**Among crystals that contain nitrogen, one crystal with the wanted density**

Which of 16 crystals that contain nitrogen has a density of 7.28 g/cm³, within 0.50 g/cm³? The density is calculated with PBE+D4 in VASP 6.6.1, one candidate at a time.

As a guide, the following table gives the mean atomic mass of each crystal, already known.

| candidate | mean atomic mass (u) |
|---|---|
| Ba4Sb2N (I4/mmm) | 115.3 |
| GaN (rock salt) | 41.9 |
| AlN (wurtzite) | 20.5 |
| TaN (NiAs type) | 97.5 |
| TaN (rock salt) | 97.5 |
| ZrN (rock salt) | 52.6 |
| BN (wurtzite) | 12.4 |
| NaCN (Imm2) | 16.3 |
| GaN (wurtzite) | 41.9 |
| AlN (rock salt) | 20.5 |
| HfN (rock salt) | 96.2 |
| GaN (zinc blende) | 41.9 |
| BN (zinc blende) | 12.4 |
| Ta2N (CdI2 type) | 125.3 |
| BN (Fmm2) | 12.4 |
| TaN (P6/mmm) | 97.5 |

Among crystals that contain nitrogen, previous calculations indicate that a higher mean atomic mass usually goes with a higher density. This trend informs which candidate to examine next. The search starts with BN (zinc blende), which gives 3.52 g/cm³. With the value below the target, GaN (rock salt) is chosen for its higher mean atomic mass of 41.9 u. Its result is 7.37 g/cm³. That matches the target of 7.28 g/cm³, so this crystal is the one being looked for.